Our task is to find the pressure at which Cu3Ag3Sn2 (P4mm) has a volume per atom of 16.28 Å³, within 0.08 Å³. Calculations with PET-OMat-S, run in UPET, will answer it. Only the settings 0, 2.5, 5 and 10 GPa are open to calculation, and no values in between can be tried.

At 2.5 GPa, the starting point, the result is 16.73 Å³.
So far the value is too high. Physics gives a clear hint here: pressure lowers the volume per atom. Following that hint, we move to 5 GPa and obtain 16.33 Å³.
That is close enough to the target of 16.28 Å³, so we stop.